Which of 11 crystals of space group I-4m2 that contain phosphorus has a mean nearest-neighbour distance of 2.4248 Å, within 0.0200 Å? To find out, the mean nearest-neighbour distance is calculated with MACE-MPA-0 in MACE 0.3.16 for one candidate at a time.

The mean atomic mass of each candidate is already known and is listed in the table below.

```
candidate  mean atomic mass (u)
YCoCuP2                      55
GaIn4As4P                    86
Al3As2P                      44
Al2GaP2N                     33
Ga3Sb2P                      81
Al2GaP3                      36
CaNiCuP2                     45
CaNiAuP2                     72
ErScP2O8                     34
CaNiAgP2                     54
GaIn2Sb2P                    96
```

For crystals of space group I-4m2 that contain phosphorus, earlier results indicate that the mean nearest-neighbour distance is mostly larger where the mean atomic mass is higher. The choice of candidates follows this trend.

The first candidate is ErScP2O8. Its mean nearest-neighbour distance is 1.6720 Å. We are below the target, so a crystal with a higher mean atomic mass comes next. For GaIn2Sb2P, with 96 u, the value is 2.6516 Å. If the value changed linearly with the mean atomic mass, the target would lie at about 82 u. Of the candidates still open, Ga3Sb2P (81 u) is the closest, and it gives 2.5470 Å. This is too high, so the next candidate should have a lower mean atomic mass. We take CaNiAuP2, with a mean atomic mass of 72 u, and obtain 2.5180 Å. Drawing a straight line through the last two results, we expect the target near a mean atomic mass of 43 u. The closest remaining candidate is Al3As2P (44 u), which yields 2.4319 Å. This crystal therefore meets the target of 2.4248 Å within the tolerance, and the search ends after five runs.